GaS (single layer), film height. Want 4.71 Å, within 0.01 Å. Will scan biaxial strain in its plane. WC calculations in SIESTA. We can compute at -1.2, 0, +1.2 and +2.4 % and at no other settings.

First calculation at 0 % gives 4.66 Å.
Too low. Probe at −1.2 % to find the direction. It gives 4.70 Å.
This is within the tolerance of the target. The search ends.